Among crystals that contain ruthenium, one crystal with the wanted Debye temperature

Among 12 crystals that contain ruthenium, the search is for a crystal with a Debye temperature of 518.77 K, allowing 6.00 K. Each candidate's Debye temperature is computed in turn with PET-OMat-S in UPET. The following table gives the volume per atom for every candidate, taken from earlier calculations.

```
candidate   structure  volume per atom (Å³)
ZrHfRuN3       P2_1/m                 11.50
Al8Co3Ru5        Pmmm                 12.90
Ir3Ru4           R-3m                 14.10
TaRu3      Cu3Au type                 14.79
TiNiRuSi2       I-4m2                 14.08
Ru8W           I4/mmm                 14.09
TiTaRu2          P2/m                 15.87
PtRuSiGe           Pm                 15.14
Rh2Ru5           C2/m                 13.87
NbRu6Mo        P4/mmm                 14.56
TaCoRhRu         Pmmm                 13.91
ZrNiRuSi2       I-4m2                 14.71
```

In crystals that contain ruthenium, as earlier calculations show, a larger volume per atom mostly coincides with a lower Debye temperature. The search takes this tendency as its guide. Beginning with NbRu6Mo, the Debye temperature is found to be 455.03 K. Since the value is too low, the next candidate should have a smaller volume per atom. TaCoRhRu, with 13.91 Å³, gives 424.56 K. Despite its volume per atom, TaCoRhRu leaves the value further from the target than before. The guide is imperfect, and the search goes on from here. With the value below the target, Al8Co3Ru5 is chosen for its smaller volume per atom of 12.90 Å³. Its result is 525.78 K. Too high, then. Moving to a larger volume per atom leads to Rh2Ru5 (13.87 Å³), for which the calculation returns 515.33 K. The result identifies this crystal as the one sought, which concludes the search.